Our question concerns Li8HfO6 (R-3): for which biaxial strain in the (0001) plane is its minimum direct gap equal to 6.89 eV, within a tolerance of 0.03 eV? We answer it by calculation, using VASP with HSEsol. Before these calculations were made, the structures were relaxed with PBEsol. It should be kept in mind that runs are possible at -1.5, 0, +1.5 and +3 % and at no other settings.

To begin with, we try 0 %, and the result is 7.39 eV. This is too high. Since a single run does not tell us in which direction to go, we make a second run at +3 %, which gives 6.91 eV. The value agrees with the target of 6.89 eV within the tolerance, which concludes the search after two runs.